To find where the mean nearest-neighbour distance of Ba2ZrPbO6 (P4/mmm) equals 2.2662 Å within 0.0020 Å, we vary the biaxial strain in the (001) plane and calculate each setting with PBEsol in VASP 6.6.1. We compute this quantity only at -1.2, 0, +1.2 and +2.4 %.

Starting at 0 %, we obtain a value of 2.2706 Å.

With the current value too high, we turn to -1.2 %, because stretching a crystal usually moves its atoms apart. This run yields 2.2583 Å. The neighbouring settings -1.2 % and 0 % bracket the target of 2.2662 Å, yet both results lie outside the tolerance. Setting 0 % comes closest at 2.2706 Å. Linear interpolation between the two places the target near -0.4 %.